The question is at which biaxial strain in the (001) plane the mean nearest-neighbour distance of NaSrHfNbO6 (F-43m) reaches 2.1906 Å, within 0.0009 Å. I answered it with calculations using SevenNet-0+D3(BJ) in SevenNet 0.13.0. Keep in mind that calculations could only be done for 0, +1, +2 and +3 %.

At 0 %, the first calculation comes out at 2.1793 Å. Here the physics helps: stretching a crystal usually moves its atoms apart. With the current value too low, the search moves to +1 %, giving 2.1847 Å. Drawing a straight line through the last two points puts the target near +2.1 %. At +2 %, the closest setting available, the result is 2.1905 Å. So +2 % does it, giving 2.1905 Å, within range of 2.1906 Å, after three runs.